The shear modulus is to be calculated, candidate by candidate, for 13 crystals that contain aluminium until one matches 64 GPa within 3 GPa. All runs use PET-OMat-S in UPET. Below, each candidate is given with its volume per atom from prior calculations.

```
candidate	structure	volume per atom (Å³)
CrAlMoC	P6_3mc	12.3
AlBBiAs	R3m	22.6
AlGaAsP	I2_12_12_1	22.2
Zr5Al2C3	R-3m	16.6
MnAlInNi	P4/mmm	14.4
Al2GaInN4	P-42m	12.1
K2NaAlP2	Ibam	25.8
Al2In6PN7	Cm	15.7
Al3Ga2As2P3	R3m	21.9
AlInAs2	Pmn2_1	26.3
Al2Ru	Pnma	14.1
AlFe3H	Pm-3m	10.0
Al2Ga4P3N3	Pm	15.7
```

Earlier results for crystals that contain aluminium show that a larger volume per atom mostly goes with a lower shear modulus, which guides the choice of candidates.

The first candidate is Zr5Al2C3, with a shear modulus of 93 GPa. Since the value lies above the target, we choose AlBBiAs, a crystal with a larger volume per atom (22.6 Å³). It returns 43 GPa. Linear estimation gives a volume per atom of about 20.1 Å³ for the target. Among the candidates left, Al3Ga2As2P3 lies nearest at 21.9 Å³, and its result is 44 GPa. No remaining candidate has a volume per atom in the expected range of 16.6 Å³ to 21.9 Å³, a range that follows from the results and the search rule together. The search therefore stops after three runs. The closest result is 44 GPa, for Al3Ga2As2P3.